Target: a pressure of -6.6 GPa for Rh (diamond), within 0.7 GPa. Variable: volume per atom. Method: PBE in VASP 6.6.1. The calculations can be done at 17.562, 20.153, 20.428, 20.938, 20.952, 21.476, 21.832, 22.672 and 23.511 Å³ and at no other setting.

First run: 17.562 Å³, giving 35.6 GPa.

Because a smaller volume means a higher pressure and the current value is too high, the next setting to try is 20.428 Å³. This yields 3.7 GPa.

A straight line through the last two runs reaches the target at about 21.353 Å³. The nearest available setting is 21.476 Å³. It gives -2.8 GPa.

From the last two runs, a straight line puts the target at about 22.089 Å³. At 21.832 Å³ the value is -4.5 GPa.

The last two runs define a straight line. It hits the target near 22.272 Å³. The run at 22.672 Å³, the nearest setting, gives -8.0 GPa.

The search ends without a match. The target -6.6 GPa falls between the results for 21.832 Å³ and 22.672 Å³, two neighbouring settings. Neither lies within the tolerance. 22.672 Å³ comes closest, at -8.0 GPa. Linear interpolation puts the target near 22.336 Å³.